## Which of the crystals that contain platinum has the required density of states near the Fermi level

This search goes through 9 crystals that contain platinum one at a time, calculating the density of states near the Fermi level with PBEsol in Quantum ESPRESSO 7.5, until one reaches 1.1 states/eV per atom within 0.1 states/eV per atom. The volume per atom of each candidate is already known from earlier calculations:

| candidate | volume per atom (Å³) |
|---|---|
| AlPt (P4/mmm) | 14.3 |
| MnPtAs (P4_2/mmc) | 17.7 |
| Pt2SiGe (P4mm) | 15.0 |
| Co2Pd5Pt (Pm) | 13.8 |
| Sr2PtS2O2 (I4/mmm) | 17.6 |
| MnFe3Pd2Pt2 (Pmmm) | 13.5 |
| Ba2NiPtS6 (P3m1) | 21.6 |
| CoNi2Pt (P2/m) | 11.8 |
| TiAlCoPt (P4mm) | 13.5 |

Among earlier results for crystals that contain platinum, those with a larger volume per atom mostly have a lower density of states near the Fermi level, which guides the choice here.

Starting with MnPtAs, we obtain 0.4 states/eV per atom. Since the value falls short, we chose MnFe3Pd2Pt2, with a smaller volume per atom of 13.5 Å³, and obtained 1.1 states/eV per atom. This is the crystal sought, so the search ends here.